The mean nearest-neighbour distance of SiGeSn2 (Pmm2) was calculated with GPAW 26.7.0 at the PBEsol level for several values of the biaxial strain in the (001) plane, until a value of 2.542 Å was reached within 0.001 Å. The available settings are restricted to -0.75, 0, +0.75 and +1.5 %.

The search was started at 0 %, where 2.551 Å was found. The value obtained so far was too high. Since stretching a crystal usually moves its atoms apart, the search moved to -0.75 %, which gave 2.542 Å. The target of 2.542 Å is thus met within the tolerance, and the search was concluded after two runs.